This search covers 12 crystals that contain gallium and targets an effective electron mass of 0.310 mₑ within 0.010 mₑ. The effective electron mass is calculated for each candidate in turn, with PBE+D3(BJ) in CP2K 2026.2. The crystal structures were relaxed beforehand with PBE. Earlier calculations provide the following minimum direct gaps for the candidates.

```
candidate	structure	minimum direct gap (eV)
Al2Ga6P7N	Pm	0.74
GaIn2BiSe6	R3	0.90
Al4Ga3As7	R3m	0.75
AlGa3In3P7	R3m	0.67
GaIn4P5	R3m	0.35
Rb3GaP2	C2/c	1.18
GaAlP2	R3m	1.85
Al2GaInSb4	P-4m2	0.31
AlGa5N6	Cm	2.05
AlGaO3	Cm	3.05
Al2GaAsN2	P2_1	2.01
AlGaCu2Te4	I-4	0.40
```

Since earlier results for crystals that contain gallium mostly pair a larger minimum direct gap with a larger effective electron mass, we choose candidates accordingly.

GaIn4P5 comes first, and its effective electron mass is 0.043 mₑ. Since the value falls short, we try AlGa5N6, whose minimum direct gap is larger at 2.05 eV. It gives 0.185 mₑ. The result is below the target. Next is AlGaO3, with a larger minimum direct gap of 3.05 eV, giving 0.306 mₑ. The target is met by AlGaO3, with 0.306 mₑ, after three runs.